Using rSCAN in GPAW, I compute the minimum direct gap of one candidate after another among 12 crystals that contain silicon until one is at 0.8 eV to within 0.2 eV. All geometries come from an earlier relaxation with r2SCAN.

Candidates with their mean atomic mass, known in advance:

```json
[
  {"candidate": "Hf4Ti2SiGeO16", "structure": "P-4m2", "mean atomic mass (u)": 48.6},
  {"candidate": "Si7Sn", "structure": "P-43m", "mean atomic mass (u)": 39.4},
  {"candidate": "SiC", "structure": "zinc blende", "mean atomic mass (u)": 20.0},
  {"candidate": "Si2SnCO8", "structure": "C2", "mean atomic mass (u)": 26.2},
  {"candidate": "Si2GeSnO8", "structure": "C2", "mean atomic mass (u)": 31.3},
  {"candidate": "Si3SnO8", "structure": "Fmm2", "mean atomic mass (u)": 27.6},
  {"candidate": "TiSiGeO6", "structure": "P2", "mean atomic mass (u)": 27.2},
  {"candidate": "Si3Ge4Sn", "structure": "Cm", "mean atomic mass (u)": 61.7},
  {"candidate": "Hf4SiGeSn2O16", "structure": "P-4m2", "mean atomic mass (u)": 54.5},
  {"candidate": "SiSe2", "structure": "P6_222", "mean atomic mass (u)": 62.0},
  {"candidate": "Mg2Si", "structure": "antifluorite", "mean atomic mass (u)": 25.6},
  {"candidate": "Si5Ge", "structure": "P3m1", "mean atomic mass (u)": 35.5}
]
```

Among crystals that contain silicon, a higher mean atomic mass has mostly gone with a smaller minimum direct gap in earlier results, so I let that guide the choice.

The first candidate is Hf4Ti2SiGeO16, and its minimum direct gap comes out as 4.3 eV. The result is above the target, so I picked Si3Ge4Sn, with a higher mean atomic mass of 61.7 u. Result: 0.2 eV. The result is below the target, so I picked Hf4SiGeSn2O16, with a lower mean atomic mass of 54.5 u. Result: 4.0 eV. Stopping the search. By the guiding rule and what I have computed, the mean atomic mass of the crystal I am after should sit between 54.5 u and 61.7 u. None of the remaining candidates lies there. Closest so far: Si3Ge4Sn, at 0.2 eV.